For MoC (P6_3/mmc), which pressure brings the volume per atom to 9.825 Å³? We accept a result within 0.010 Å³. Calculations are done with LDA, using VASP. Only 0, 4, 8 and 12 GPa can be used as settings.

We start at 0 GPa. The result is 10.119 Å³. The value so far is too high. Since pressure lowers the volume per atom, the next setting is 8 GPa. It gives 9.917 Å³. The last two runs define a straight line. It meets the target at roughly 11.6 GPa. At 12 GPa, the nearest setting, we get 9.823 Å³. Close enough. The search stops after three runs.

For reference, the full list of runs follows. They are in the order they were done.

```
pressure (GPa)	volume per atom (Å³)
0	10.119
8	9.917
12	9.823
```